Finding the right pressure for a chosen change in volume per atom in Si4SnC5 (R3m)

The question here is which pressure brings the change in volume per atom of Si4SnC5 (R3m) to -1.48 %, within 0.20 %. We answer it with PBE calculations in VASP 6.6.1. Runs are possible at 3, 6, 9 and 12 GPa, and at no other settings.

The search opens at 9 GPa, with a result of -4.29 %. It is too low so far, but one run alone cannot tell us which way to move. A second run at 6 GPa gives -2.96 %.

A linear estimate from the last two runs points to about 2.7 GPa. The nearest setting we can use is 3 GPa, and it gives -1.54 %. This is close enough to the target of -1.48 %, and the search stops.